Calculations with r2SCAN-L in VASP 6.6.1 are used to find the share of Co replaced by Mn at which the density of states near the Fermi level of FeCo (CsCl type) comes to 1.232 states/eV per atom, allowing a deviation of 0.030 states/eV per atom. Before these calculations, the structures were relaxed with a different method, PBEsol. Calculations can be performed only at the following settings: 0, 33.3, 66.7 and 100 %.

The first run, at 33.3 %, gives 0.802 states/eV per atom. The value falls short of the target. One run alone does not indicate the direction of change, so a further run follows at 0 %, giving 0.689 states/eV per atom. Moving in the opposite direction, the next run is made at 66.7 %. It gives 0.996 states/eV per atom. Since the last result approached the target without reaching it, the setting is moved further on, to 100 %, yielding 1.222 states/eV per atom. It agrees with the target of 1.232 states/eV per atom within the tolerance, which concludes the search.

The table below records each run in the sequence in which it was performed.

```
share replaced (%)  DOS within 0.4 eV of the Fermi level (states/eV per atom)
33.3                                                                    0.802
0                                                                       0.689
66.7                                                                    0.996
100                                                                     1.222
```